Calculations with GPAW at the PBEsol level are used to find the biaxial strain in the (001) plane at which KMnF3 (cubic perovskite) has a volume per atom of 14.43 Å³ ± 0.04 Å³. The permitted settings are -2, -1, 0, +1 and +2 %. No other values can be requested.

At 0 %, the first calculation yields 14.63 Å³. -2 % is chosen next. The value so far is too high, and stretching a crystal usually gives it more volume. The run with -2 % gives 14.26 Å³.

The last two runs, joined by a straight line, give an estimate of -1.1 %. At -1 %, the nearest setting available, the result is 14.45 Å³. This value meets the target within the tolerance, and the search is finished after three runs.